Problem: at which biaxial strain in the (110) plane does the density of LiCl (rock salt) reach 2.035 g/cm³, within 0.007 g/cm³? We answer this with calculations using PBEsol in VASP 6.6.1. The allowed settings are 0, +1.5, +3 and +4.5 %, and no others.

Start with a run at 0 %. This gives 2.172 g/cm³. Physics helps here: stretching a crystal usually lowers its density. The current value is too high. So we move to +1.5 %. Its result is 2.125 g/cm³. We draw a straight line through the last two results. It meets the target near +4.4 %. We run at +4.5 %, the closest setting, and get 2.031 g/cm³. The tolerance is met. The search took three runs.

The next table summarizes the runs described so far. They are listed in the order in which they were carried out.

| strain (%) | density (g/cm³) |
|---|---|
| 0 | 2.172 |
| 1.5 | 2.125 |
| 4.5 | 2.031 |